This run series determines the share of Pd replaced by Pt at which the bulk modulus of Pd (fcc) reaches 190.0 GPa, within 4.0 GPa. Each run is a PBE calculation in VASP 6.6.1. Runs are possible only at the following settings: 0, 25, 50, 75 and 100 %.

Run one uses 50 %. It yields 210.3 GPa. Since the value is too high, the setting has to change. Which way to change it is unknown after one run. The run at 0 % gives 168.8 GPa.

The last two results define a straight line. This line meets the target at about 26 %. The next run uses the nearest setting, 25 %, and gives 189.2 GPa. This meets the tolerance. The workflow ends the search.